The goal is a mean nearest-neighbour distance of 2.145 Å for ScBP2 (P-3m1), within 0.001 Å. We vary the strain along [0001] under uniaxial stress and calculate with PBE+D3(BJ) in VASP. Calculations are available only at -1.5, -0.75, 0, +0.75 and +1.5 %.

The search begins at 0 %, with a result of 2.160 Å. The current result is too high. It is known that stretching a crystal usually moves its atoms apart. The search therefore moves to -1.5 %, which gives 2.145 Å. This value is close enough to 2.145 Å. The search is complete after two runs.